Of 14 films with (101) faces that contain arsenic, one is sought whose surface energy is 1.09 J/m², within 0.02 J/m². Runs use PBEsol in VASP, one candidate after another. From earlier calculations, the candidates have the following values of mean nearest-neighbour distance.

```
candidate      crystal structure    film  mean nearest-neighbour distance (Å)
BaZn2As2(101)             I4/mmm   3.9 Å                               2.5792
NaMgAs(101)               P4/nmm  11.2 Å                               2.7449
BaCu2As2(101)             I4/mmm  11.8 Å                               2.5630
BaNi2As2(101)             I4/mmm   7.7 Å                               2.4882
LaCo2As2(101)             I4/mmm   3.7 Å                               2.3660
CsFe2As2(101)             I4/mmm   3.6 Å                               2.5595
CaCo2As2(101)             I4/mmm   3.7 Å                               2.3361
SrFe2As2(101)             I4/mmm   7.4 Å                               2.4271
BaFe2As2(101)             I4/mmm   3.7 Å                               2.5051
LaNi2As2(101)             I4/mmm   3.8 Å                               2.3937
SrCu2As2(101)             I4/mmm   7.7 Å                               2.5191
RbFe2As2(101)             I4/mmm   3.6 Å                               2.5377
BaRh2As2(101)             I4/mmm   7.7 Å                               2.5606
SrCo2As2(101)             I4/mmm  11.1 Å                               2.4213
```

Earlier results for films with (101) faces that contain arsenic show that those with a larger mean nearest-neighbour distance mostly have a lower surface energy. This guides the choice here, though the rule is drawn from films with (101) faces that contain arsenic only. First candidate: BaRh2As2(101). It gives 0.91 J/m². That is too low, so next comes a crystal with a smaller mean nearest-neighbour distance: BaNi2As2(101), at 2.4882 Å. It gives 0.77 J/m². For BaNi2As2(101), the result moved away from the target rather than towards it. Mean nearest-neighbour distance is therefore not the whole story. The search continues. Since the value is too low, CaCo2As2(101) is chosen for its smaller mean nearest-neighbour distance of 2.3361 Å. Its result is 1.19 J/m². A straight line through the two latest results meets the target at a mean nearest-neighbour distance of about 2.3723 Å. LaCo2As2(101) (2.3660 Å) is the nearest still untried, and it gives 1.23 J/m². Against the rule of thumb, LaCo2As2(101) ends up further from the target. Clearly mean nearest-neighbour distance is not the only factor. The search goes on. Since the value is too high, SrCo2As2(101) is chosen for its larger mean nearest-neighbour distance of 2.4213 Å. Its result is 1.09 J/m². Having found the crystal that meets the target, the search stops after five runs.